This search uses PET-OMAD-S in UPET to calculate the volume per atom of 9 crystals of space group R3m, one at a time, until one comes to 14.924 Å³ within 0.800 Å³. The table below gives the known mean atomic mass of each candidate.

| candidate | mean atomic mass (u) |
|---|---|
| Cd3GeS4 | 67 |
| YSc3Al3N7 | 29 |
| Zr3C2 | 60 |
| GaSb3As3P | 86 |
| Cd5Te2Se2S | 101 |
| Si6GeC7 | 23 |
| YSc3In3N7 | 48 |
| GaIn3As3P | 84 |
| YSc3Ga3N7 | 38 |

Previous results for crystals of space group R3m point to a simple pattern. Where the mean atomic mass is higher, the volume per atom is mostly larger as well, and the search follows that. We start with YSc3Al3N7. Its volume per atom comes out at 10.347 Å³. Since the value falls short, we turn to YSc3In3N7, with a higher mean atomic mass of 48 u. The result is 12.187 Å³. By a straight line through the two latest points, the target corresponds to a mean atomic mass of about 76 u. We pick GaIn3As3P, at 84 u, and get 26.180 Å³. Joining the last two results with a straight line suggests a mean atomic mass near 55 u. Among those left, Zr3C2 is nearest with 60 u. It comes out at 15.443 Å³. This is the crystal we were looking for, found after four runs.